Among 13 crystals that contain selenium, one with a density of 5.0 g/cm³ (within 0.1 g/cm³) is sought. Candidates are calculated one after the other with r2SCAN in the unnamed code.

For each candidate, the mean atomic mass is already available:

| candidate | mean atomic mass (u) |
|---|---|
| Hg3TeSeS (P3m1) | 140.07 |
| Zn3Cd2SeS4 (I-4m2) | 62.82 |
| Bi2SeO2 (I4/mmm) | 105.79 |
| Cd4TeSe2S (P3m1) | 95.91 |
| Pb4TeSe3 (Pm-3m) | 149.16 |
| PbSeS (Ima2) | 106.08 |
| Zn6SeS5 (C2/m) | 52.63 |
| InCuSeS (Pm) | 72.35 |
| MgHgTeSe (P3m1) | 107.87 |
| CaCu2SnSe3S (Cm) | 69.36 |
| SrAgBiSe3 (P2_1/m) | 106.90 |
| Cd2Hg2Te3Se (Pmmm) | 135.97 |
| Li2YSbTeSe3 (Pm) | 73.63 |

Since earlier results for crystals that contain selenium show that a higher density is mostly found together with a higher mean atomic mass, the candidates were chosen accordingly.

1. A first calculation for Hg3TeSeS yields 7.7 g/cm³.
2. Too high a value is obtained, so the search moves to a lower mean atomic mass. Cd4TeSe2S, at 95.91 u, gives 5.4 g/cm³.
3. The value is too high. A candidate with a lower mean atomic mass, Li2YSbTeSe3 at 73.63 u, was calculated next and yields 4.9 g/cm³.

With the target of 5.0 g/cm³ matched within tolerance, the search ends at this crystal after three runs.